Our aim is to find the pressure at which SiC (wurtzite) has a lattice parameter c of 5.089 Å, within 0.005 Å. To this end we carry out a series of MEAM calculations in LAMMPS. The calculations, however, can be carried out only at 0, 5, 10 and 15 GPa, so any answer has to come from among these settings.

The first run, at 0 GPa, gives 5.122 Å.

We know that pressure usually shortens the lattice parameters. With the current value too high, this points us toward 5 GPa, and the run there gives 5.086 Å.

The result therefore lies close enough to the target of 5.089 Å, and we stop after two runs.

If we interpolate between the runs, the value of exactly 5.089 Å corresponds to about 4.58 GPa.